Solution: choosing the biaxial strain in the (001) plane that gives Si3Ge2O10 (C2) its wanted band gap

Using PBE in Quantum ESPRESSO 7.5, runs at several settings of biaxial strain in the (001) plane are made until the band gap of Si3Ge2O10 (C2) lies within 0.006 eV of 4.339 eV. The setting must be one of -0.5, 0, +0.5 and +1 %, as no other runs are possible.

Starting at +0.5 %, the result is 4.392 eV. One run cannot tell which way lowers the value, so the next is at 0 %. It gives 4.431 eV. Drawing a straight line through the last two results puts the target at about +1.18 %, so +1 % is run next and gives 4.343 eV. Since this lies within the tolerance of the target value, no further runs are needed.